# Crystals that contain gallium: finding a match for a target minimum direct gap

Goal: find, among 12 crystals that contain gallium, a crystal with a minimum direct gap of 1.534 eV, within 0.100 eV. We run PBE+D3(BJ) in GPAW 26.7.0 on one candidate at a time. All structures had already been relaxed with PBE before these calculations.

We start from the mean atomic mass of each candidate, which is already known:

```json
[
  {"candidate": "GaIn2P3", "structure": "I-4m2", "mean atomic mass (u)": 65.4},
  {"candidate": "MgGa2O4", "structure": "spinel", "mean atomic mass (u)": 32.5},
  {"candidate": "Ga2SiGeO7", "structure": "Cm", "mean atomic mass (u)": 32.0},
  {"candidate": "LuGa3O6", "structure": "Cm", "mean atomic mass (u)": 48.0},
  {"candidate": "AlGa5In2N8", "structure": "P3m1", "mean atomic mass (u)": 44.8},
  {"candidate": "GaInO3", "structure": "R-3", "mean atomic mass (u)": 46.5},
  {"candidate": "GaInN2", "structure": "Cm", "mean atomic mass (u)": 53.1},
  {"candidate": "AlGa3O6", "structure": "R3", "mean atomic mass (u)": 33.2},
  {"candidate": "Al3Ga3AsP5", "structure": "Pmm2", "mean atomic mass (u)": 43.3},
  {"candidate": "Al2Ga5InN8", "structure": "Cm", "mean atomic mass (u)": 39.3},
  {"candidate": "Ga3In3As2P4", "structure": "Cm", "mean atomic mass (u)": 68.9},
  {"candidate": "Al2GaIn3N6", "structure": "Cm", "mean atomic mass (u)": 46.0}
]
```

So to pick the next candidate, we lean on what earlier results show for crystals that contain gallium: those with a higher mean atomic mass mostly have a smaller minimum direct gap.

Starting with Ga2SiGeO7, the result is 2.326 eV. Too high. Next is Al3Ga3AsP5, whose mean atomic mass is higher at 43.3 u, and it gives 1.541 eV. So this is the crystal we were looking for.